The task is to find the pressure at which Ga2In3AsP4 (R3m) has a minimum direct gap of 0.830 eV. A deviation of 0.020 eV is allowed. Each run is a calculation with PBEsol, done in VASP. Only the following settings can be computed: 0, 2, 4 and 8 GPa.

At 0 GPa, the first calculation gives 0.438 eV. Since the first run sits at the end of the range and gives a value that is too low, only one direction is open. We try 2 GPa. This gives 0.561 eV. The last two runs define a straight line. On it, the target lies at roughly 6.4 GPa. The closest setting we can use is 8 GPa, which gives 0.832 eV. The target of 0.830 eV is reached within the tolerance. The search ends after three runs.